Target for Y2ScInN4 (P2/m): a maximum zone-centre phonon frequency without LO shift of 586.7 cm⁻¹, within 0.7 cm⁻¹. I change the biaxial strain in the (010) plane and calculate each setting with PBEsol in VASP. For this, I am restricted to runs at -1.5, -1, -0.5 and 0 %.

I started at 0 % and got 572.6 cm⁻¹.

My starting point was already at the end of the range, and the result there was too low. That leaves only one direction to go, so the next run was -0.5 %, which gave 577.3 cm⁻¹.

Drawing a straight line through the last two points puts the target near -1.50 %. At -1.5 %, the nearest available, the result is 587.1 cm⁻¹.

This is within tolerance, so the search ends after three runs.

The table below collects the runs from this entry in the order I ran them.

```
strain (%)  max. phonon at Γ, no LO shift (cm⁻¹)
0                                          572.6
-0.5                                       577.3
-1.5                                       587.1
```